### MnFeNi5Pt (Pmmm): biaxial strain in the (001) plane required for a given density

Task: find the biaxial strain in the (001) plane at which MnFeNi5Pt (Pmmm) has a density of 11.08 g/cm³ (tolerance 0.03 g/cm³). Method: PET-OMat-S, in UPET. Runs can be made only at -4.5, -3, -1.5 and 0 %.

Run 1 (0 %): 10.47 g/cm³.

The value so far is too low. Since stretching a crystal usually lowers its density, the next setting is −3 %, on the side this indicates. It gives 10.91 g/cm³.

By a straight line through the last two points, the target lies at about −4.2 %. Next run at −4.5 %, the nearest possible setting, gives 11.08 g/cm³.

This is close enough to the target, and the search ends here after three runs.